**Which of the crystals that contain zirconium has the required formation energy**

The task is to find a crystal with a formation energy of -1.66 eV/atom, within 0.07 eV/atom, among 13 crystals that contain zirconium. The formation energy of each candidate is computed separately with PBE in VASP 6.6.1. The table lists the volume per atom of every candidate, taken from earlier calculations.

```
candidate   structure  volume per atom (Å³)
ZrHfRu2       Heusler                 17.25
Zr2VZn3          R-3m                 17.01
Zr10Al3Sn3      P-62m                 21.98
ZrSi2PbO8        Pmmm                 11.15
ZrWPBr           Pmm2                 24.84
Zr2HfTaGe4       Pmmm                 18.63
ZrMoO2            P-6                 12.12
ZrNbGe2          Immm                 18.19
Zr5SiN8          R-3m                 12.88
Zr3TiN4        P4/mmm                 11.60
ZrWSi            P3m1                 18.29
ZrTaSiGe         Pmmm                 17.60
Zr2Nb3Fe     P6_3/mmc                 18.85
```

Among crystals that contain zirconium, a larger volume per atom mostly goes with a higher formation energy, according to earlier results. The search uses this rule. Start with Zr2Nb3Fe. The result is -0.06 eV/atom. The value exceeds the target, so the choice moves to a smaller volume per atom. ZrSi2PbO8 (11.15 Å³) gives -2.03 eV/atom. From the last two results, a linear estimate gives a volume per atom of roughly 12.60 Å³. Among the candidates left, Zr5SiN8 is nearest with 12.88 Å³. The result is -1.27 eV/atom. A linear estimate based on the last two runs points to a volume per atom of about 11.99 Å³. ZrMoO2, at 12.12 Å³, is the nearest remaining choice and gives -1.62 eV/atom. The condition is satisfied, and the search is complete after four runs.